# A target band gap among crystals that contain arsenic

Calculations with revPBE in GPAW are made, candidate by candidate, to find which of 9 crystals that contain arsenic reaches a band gap of 0.459 eV within 0.040 eV.

The mean atomic mass is already known for each candidate and is listed below.

<table>
<tr><th>candidate</th><th>structure</th><th>mean atomic mass (u)</th></tr>
<tr><td>Al4SbAs3</td><td>Pmm2</td><td>56.8</td></tr>
<tr><td>LiZnAs</td><td>half-Heusler</td><td>49.1</td></tr>
<tr><td>CaCd2As2</td><td>P-3m1</td><td>82.9</td></tr>
<tr><td>InBAs2</td><td>P-4m2</td><td>68.9</td></tr>
<tr><td>InBSbAs</td><td>R3m</td><td>80.6</td></tr>
<tr><td>Al2InAs3</td><td>P3m1</td><td>65.6</td></tr>
<tr><td>GaInSbAs</td><td>R3m</td><td>95.3</td></tr>
<tr><td>NaBeAs</td><td>P6_3/mmc</td><td>35.6</td></tr>
<tr><td>InAs</td><td>zinc blende</td><td>94.9</td></tr>
</table>

Among crystals that contain arsenic, a higher mean atomic mass has mostly gone with a smaller band gap in earlier results. The choice of candidate is guided by this. The band gap of CaCd2As2, taken first, comes out as 0.205 eV. With the result too low, InBAs2 is calculated next, as its mean atomic mass of 68.9 u is lower. The value obtained is 0.000 eV. The result for InBAs2 moved away from the target, against the rule of thumb, so the mean atomic mass is not all that counts. The search is continued. As the last value lies below the target, LiZnAs, with a lower mean atomic mass of 49.1 u, follows. It yields 0.482 eV. This is the crystal that was looked for. The search is concluded after three runs.